The task is to find, among 17 films with (010) faces, a crystal with a work function of 3.964 eV, within 0.060 eV. Candidates are calculated one at a time with PBE in VASP. The table lists the mean nearest-neighbour distance of the candidates, as obtained in earlier calculations.

```
candidate	crystal structure	film	mean nearest-neighbour distance (Å)
ZrHf2CN2(010)	Imm2	6.9 Å	2.2240
GaIn2Sb2As(010)	Imm2	13.5 Å	2.6681
PtRhO4(010)	Cmmm	6.5 Å	1.9791
Ni2Ge(010)	Pnma	5.8 Å	2.3894
PtIrSi2(010)	Pmc2_1	12.2 Å	2.3942
InCuTe2(010)	C2/m	8.3 Å	2.7290
PdPtGe2(010)	Pmc2_1	6.3 Å	2.4766
CuAuSn8(010)	C222	11.8 Å	2.7829
NiPdSi2(010)	P2_1/m	6.8 Å	2.2909
GaAu(010)	Pnma	3.7 Å	2.6862
TaWO4(010)	Cmmm	7.1 Å	1.9721
TaNbMo2(010)	–	9 Å, Nb at the surface	2.7341
VNiPt(010)	Imm2	7.3 Å	2.5093
GaPd2(010)	Pnma	4.1 Å	2.5516
VO2(010)	Pnma	7.7 Å	1.7662
WMo(010)	Cmmm	13.5 Å	2.6951
ZrPtGe2(010)	Pmn2_1	12.5 Å	2.6230
```

In earlier results for films with (010) faces, the work function is mostly smaller when the mean nearest-neighbour distance is larger. This relation is used to select the next candidate.

For TaNbMo2(010), the first candidate, the work function comes out as 4.522 eV. Since the value exceeds the target, a crystal with a larger mean nearest-neighbour distance is chosen next. This is CuAuSn8(010), at 2.7829 Å, which gives 3.997 eV. The search ends here, since this crystal meets the target within the tolerance.